The target is a pressure of -1.2 GPa for Y (hcp), within 0.2 GPa, and the setting to find is the isotropic strain. The runs used PBE in the unnamed code. Runs are possible only at -3, -2.5, -2, -1.5, -1, -0.5, +0.5, +1, +1.5, +2, +2.5 and +3 %.

I started at +0.5 %, which gives -0.6 GPa. The value so far is too high. Since compressing the lattice raises the pressure, the next run was +1.5 %, which gave -1.7 GPa. A linear estimate through the last two runs gives about +1.05 %. +1 % is the nearest setting there, with -1.1 GPa. This lies within the tolerance of the target, which ends the search.

The runs above, in the order they were done:

```
strain (%),pressure (GPa)
0.5,-0.6
1.5,-1.7
1,-1.1
```